To find the biaxial strain in the (0001) plane that brings the volume per atom of Ti2CN (R-3m) to 10.023 Å³ within 0.020 Å³, runs with PBEsol in VASP 6.6.1 are made at several settings. Runs could be performed at 0, +1, +2 and +3 % and at no other settings.

At 0 %, the first run yields 9.596 Å³.

Here the value was too low, and stretching a crystal usually gives it more volume. The next setting chosen on that basis was +2 %, giving 9.873 Å³.

A straight line through the last two runs reaches the target at about +3.1 %. The nearest available setting is +3 %, which gives 10.011 Å³.

The result falls within the tolerance, which concluded the search.